We want to find the pressure at which NbInS4 (Cmmm) has a mean nearest-neighbour distance of 2.442 Å, to within 0.003 Å. The calculations use PBE in VASP. In this set of calculations, runs are possible at 0, 2, 4, 6 and 8 GPa and nowhere in between.

We start at 0 GPa and get 2.471 Å.
So far the result is too high. We know that pressure usually brings the atoms closer together. That points us to 4 GPa, and this run gives 2.441 Å.
This is within the tolerance, and no further runs are needed.
Between the runs, interpolation suggests 2.442 Å is reached precisely at about 3.87 GPa.